The task was to find the share of Bi replaced by Sb at which the lattice parameter a of YBi2BrO4 (P4/mmm) reached 3.7768 Å, within 0.0040 Å. This was answered with calculations using PBEsol in the unnamed code. Runs could be carried out only at 0, 25, 50, 75 and 100 %.

A first run was made at 75 %. It gave 3.7979 Å. The value was above the target. Since a single run gave no direction, we tried 100 % next, which gave 3.7784 Å. The value fell within the tolerance around the target of 3.7768 Å, which ended the search.